This search looks among 12 crystals that contain strontium for an effective electron mass of 1.306 mₑ within 0.040 mₑ. Candidates are taken one by one, and each is calculated with AM05 in SIESTA. Before these calculations, all structures were relaxed with a different method, r2SCAN.

The table below gives the band gap for each candidate, taken from earlier calculations.

```
candidate              band gap (eV)
Sr2Mg3CdBi2Sb2 (Cm)              0.6
SrTiBi2O6 (R32)                  0.8
SrTa2Bi2O9 (I4/mmm)              2.0
Sr2InPO6 (P4/mmm)                0.4
Ba3SrTa2O9 (P6_3/mmc)            3.8
Sr2TaInO6 (P4/mmm)               0.8
SrSc2TiO6 (R32)                  2.3
Sr3SeS2 (P-3m1)                  2.4
Sr2NbAlO6 (P4/mmm)               0.4
Cs2SrV4O12 (P4/mmm)              2.6
SrTiGa2O6 (R32)                  1.9
Ba2SrTi3O9 (Cmmm)                1.7
```

Earlier results for crystals that contain strontium show that those with a larger band gap mostly have a larger effective electron mass, and we use this to guide the choice. The first candidate is SrTa2Bi2O9, and its effective electron mass comes out as 0.435 mₑ. Because the last result is too low, the next choice is Ba3SrTa2O9, a crystal with a larger band gap (3.8 eV). It gives 1.305 mₑ. With this result inside the tolerance, the search stops here, after two runs.